A search was made for the pressure at which the lattice parameter c of SiS2 (P3_221) equals 6.6777 Å to within 0.0070 Å, using r2SCAN+D3(BJ)-ATM as implemented in the unnamed code. Only the settings 0, 1.5, 3 and 4.5 GPa can be examined, as the runs are restricted to these values.

Starting at 0 GPa, the calculation gives 6.7750 Å. Because pressure usually shortens the lattice parameters, a result that is too high points to the side of the range where 1.5 GPa lies, and the run at that setting gave 6.7261 Å. Drawing a straight line through the last two points suggests a setting of about 3.0 GPa. The calculation at 3 GPa, the nearest possible value, gives 6.6820 Å. That result falls within the tolerance, which brought the search to an end.